Screening of crystals that contain magnesium for a prescribed effective electron mass

Among 9 crystals that contain magnesium, one with an effective electron mass of 0.17 mₑ within 0.02 mₑ is searched for. Each candidate is calculated in turn with r2SCAN using GPAW 26.7.0.

The band gap of each candidate is known from earlier calculations and is listed below.

```
candidate                  band gap (eV)
MgS (P6_3mc)                       4.145
MgCl2 (rutile)                     5.570
Mg4ZnO5 (C2/m)                     4.399
MgZn3O4 (I-42m)                    1.850
MgGe2O5 (P-1)                      3.417
Mg2FeH6 (Fm-3m)                    2.466
MgZn2Hg2S5 (Imm2)                  1.479
Mg3Zn5Te8 (Pm)                     2.081
NaMgF3 (cubic perovskite)          7.063
```

The choice is guided by a trend seen in earlier results for crystals that contain magnesium: the band gap and the effective electron mass mostly rise together. The search starts with MgCl2, for which 0.39 mₑ is obtained. The result is too high. MgS, whose band gap is smaller at 4.145 eV, follows and gives 0.28 mₑ. A linear estimate from the last two results places the target near a band gap of 2.720 eV. The closest remaining candidate, Mg2FeH6 at 2.466 eV, yields 0.92 mₑ. Mg2FeH6 does not follow the rule of thumb, as its result moved away from the target. The band gap thus does not account for everything, and the search is continued. Since the value is too high, MgZn2Hg2S5 is calculated next for its smaller band gap of 1.479 eV. The result is 0.17 mₑ. This crystal is therefore the one that was sought, and the search ends.